We sought the biaxial strain in its plane at which WMoS4 (single layer) had a minimum direct gap of 1.868 eV, within 0.010 eV, and answered the question with GFN1-xTB in tblite 0.8.0. Only the settings -1, -0.5, 0, +0.5 and +1 % were open to calculation.

Starting at 0 %, the calculation gave 1.723 eV.

The value was too low. Since one run alone did not indicate the direction, a second one followed at +1 %, giving 1.588 eV.

The last two runs, joined by a straight line, pointed to about -1.07 %. The next run was therefore made at -1 %, the nearest setting available, and gave 1.868 eV.

This lay within the tolerance of the target, and the search ended there after three runs.